The question is which of 11 crystals of two elements has a minimum direct gap of 0.306 eV, within 0.040 eV. The minimum direct gap is calculated for one candidate at a time with vdW-DF-cx in SIESTA. All calculations used structures that had previously been relaxed with PBE+D3(BJ).

The mean atomic mass is already known for each candidate and is listed in the following table.

```
candidate          mean atomic mass (u)
GaN (wurtzite)                     41.9
SnS2 (CdI2 type)                   60.9
Sb2Se3 (Pnma)                      96.1
PtO2 (P6_3mc)                      75.7
GaN (rock salt)                    41.9
GaN (zinc blende)                  41.9
HfS2 (CdI2 type)                   80.9
Sc2Te3 (R-3m)                      94.5
GaN (P6_3mc)                       41.9
Bi2Te3 (R-3m)                     160.2
WS2 (R3m)                          82.7
```

The choice of the next candidate is guided by earlier results for crystals of two elements, in which a higher mean atomic mass is mostly accompanied by a smaller minimum direct gap. The first crystal taken up is GaN (P6_3mc), and its minimum direct gap is found to be 1.267 eV. The result lies above the target. Moving to a higher mean atomic mass, the next candidate is Sc2Te3 (94.5 u), which gives 0.985 eV. To bring the result down, a candidate with a higher mean atomic mass is needed. The next calculation is for Bi2Te3, with a mean atomic mass of 160.2 u, and gives 0.284 eV. This crystal is therefore the one sought, and the search ends here.